NiPdPt2Si4 (Pm): finding the pressure that gives a target density

At which pressure does the density of NiPdPt2Si4 (Pm) come to 10.24 g/cm³, within 0.02 g/cm³? We answered this with PBEsol calculations in VASP. Only 0, 2, 4 and 8 GPa are available as settings for the runs.

The first run, at 0 GPa, gives 9.85 g/cm³. It is known that pressure raises the density. The result so far was too low, so the next setting was 2 GPa. This gave 9.96 g/cm³. A straight line through the last two runs points to about 7.1 GPa. The run at 8 GPa, the nearest setting, gives 10.24 g/cm³. The search stops here, since the result matches 10.24 g/cm³ within the tolerance.